The question was at which biaxial strain in the (001) plane the mean nearest-neighbour distance of HgTe (zinc blende) would reach 2.8318 Å, within 0.0010 Å, and we answered it with r2SCAN calculations in VASP 6.6.1. Only the settings -4.5, -3, -1.5 and 0 % are admissible for the calculations.

To begin with we ran at −1.5 %, and the result was 2.8399 Å.

Since stretching a crystal usually moves its atoms apart, and our value was too high, we went to −3 % next. It came out at 2.8318 Å.

So we had hit the target within the tolerance and stopped.